### Adjusting the biaxial strain in its plane to set the band gap of CuTe2Cl (single layer)

Using PBEsol in VASP, we look for the biaxial strain in its plane at which the band gap of CuTe2Cl (single layer) equals 0.905 eV to within 0.009 eV. For this question the available settings are 0, +1.2, +2.4 and +3.6 %. Intermediate values cannot be run.

Our starting point is +1.2 %, which gives 0.960 eV. This is too high, and one run does not tell us which way to go, so a second run is made at +3.6 %. It gives 1.078 eV. The last two points, joined by a straight line, suggest about +0.1 %. We take the nearest available setting, 0 %, which gives 0.908 eV. With this result inside the tolerance, the search is complete. It took three runs in total.